Which of 12 crystals of space group P3m1 has a band gap of 3.5 eV, within 0.1 eV? To find out, I calculated the band gap for one candidate at a time. I used r2SCAN in GPAW. Before these calculations, all structures were relaxed with PBEsol.

The table below shows the known mean atomic mass of each candidate.

```
candidate  mean atomic mass (u)
Zn3BeSeS3                    48
Zn2CdTeS2                    72
InCuAg2                      99
AlGa2As2P                    58
Hg4TeSeS2                   134
Ga2InAs2P                    73
SiSn4C3                      67
Cd4TeSeS2                    90
AgInTe2                     119
ScAl3N4                      23
ZrTaWC3                      82
Al3AsP2                      36
```

The choice of candidate follows earlier results. For crystals of space group P3m1, the band gap mostly falls as the mean atomic mass rises.

First, Al3AsP2 is calculated. The result is 1.7 eV. The value lies below the target. A crystal with a lower mean atomic mass is therefore next. This is ScAl3N4, at 23 u. The result is 3.5 eV. The result lies within the tolerance. This crystal is the answer, found after two runs.